### Shortest interatomic distance of AlN (wurtzite) as a function of uniaxial strain along z

Which uniaxial strain along z brings the shortest interatomic distance of AlN (wurtzite) to 1.868 Å, within 0.001 Å? LDA calculations in the unnamed plane-wave code are made at several settings to find out. The available settings are limited to -3, -2.4, -1.8, -1.2, -0.6 and 0 %.

The search starts at 0 %, which gives 1.876 Å. So far the value was too high. The next setting, −1.8 %, lies on the side indicated by the fact that stretching a crystal usually moves its atoms apart. Its result was 1.867 Å. The target of 1.868 Å is met within the tolerance, and the search is complete. The runs, interpolated, put exactly 1.868 Å at about −1.600 %.